## Determination of the pressure required for a given density of Rb2AgPO4 (P2_1/m)

The target is a density of 5.26 g/cm³ for Rb2AgPO4 (P2_1/m), with a tolerance of 0.03 g/cm³. The pressure is varied between runs, each calculated with PBEsol in VASP 6.6.1. At settings other than 0, 3, 6 and 9 GPa, no runs could be done.

A first run is made at 0 GPa. It gives 4.75 g/cm³.

It is known that pressure raises the density. With the current value too low, the search therefore moves to 6 GPa, where the result is 5.25 g/cm³. With this value the tolerance is met, and the search is complete.